# Biaxial strain in the (0001) plane and the mean nearest-neighbour distance of AlGaIn2O6 (R3): locating a target value

Exercise: at which biaxial strain in the (0001) plane does the mean nearest-neighbour distance of AlGaIn2O6 (R3) reach 1.9866 Å, within 0.0020 Å? We answer this with calculations using PBEsol in VASP 6.6.1. The allowed settings are 0, +1, +2 and +3 %. We cannot run a calculation at any other setting.

The first run is at 0 %. It gives 1.9636 Å.

We have a value that is too low. It is known that stretching a crystal usually moves its atoms apart. This points to +1 % as the next setting. That run gives 1.9748 Å.

A linear estimate from the last two runs gives about +2.1 %. The nearest available setting is +2 %. There we get 1.9862 Å.

That is within the tolerance, and no further run is needed.